### Density of Si3GeSn2 (P3m1) as a function of share of Si replaced by Pb, and where it meets the target

For Si3GeSn2 (P3m1), the aim is to find the share of Si replaced by Pb at which the density becomes 4.366 g/cm³, within 0.100 g/cm³. This was done with PBEsol, using VASP. I should say that runs are possible at 0, 33.3, 66.7 and 100 % and at nothing in between.

I started at 100 %, which gave 7.189 g/cm³.

The first run was at one end of the available settings, and its result came out too high. That leaves only the settings on one side, so the next run used 66.7 %, which gives 6.517 g/cm³.

The result moved towards the target but didn't reach it, so I went on to 33.3 %, which gave 5.597 g/cm³.

That is an improvement, but not yet enough, so the next setting was 0 %, further in the same direction. It gave 4.361 g/cm³.

This result is close enough to 4.366 g/cm³, so no further runs are needed. The search took four runs in total.